We searched 12 crystals of space group P2/m for one with a bulk modulus of 68.3 GPa (within 5.0 GPa). Candidates were calculated one after another with PET-OMAD-S in UPET.

From earlier calculations we had the following values of volume per atom for the candidates.

```
candidate,volume per atom (Å³)
GeSn3,31.660
Si5Pb,22.571
CuAu3Sn2Sb2,21.783
Ag3PtSn4,21.824
TaNbSb4,22.166
YScIn2N4,12.625
Ge8Se5S3,20.575
YScN2,12.733
Cd6Te5Se,26.224
ReW6Mo,15.523
GePb3,27.934
LaSc2AlN4,12.469
```

Earlier results had shown that, for crystals of space group P2/m, the volume per atom and bulk modulus mostly move in opposite directions, a larger volume per atom going with a lower bulk modulus. This informed the choice.

1. For YScIn2N4, the first candidate, the result was 176.2 GPa.
2. This was too high, so a crystal with a larger volume per atom came next: CuAu3Sn2Sb2, whose volume per atom is 21.783 Å³. It gave 89.4 GPa.
3. The last two results, on a straight line, pointed to a volume per atom of about 24.009 Å³. Among those left, Si5Pb (22.571 Å³) was nearest. Its result was 71.1 GPa.

It was within the tolerance, so this crystal was the one sought and the search stopped.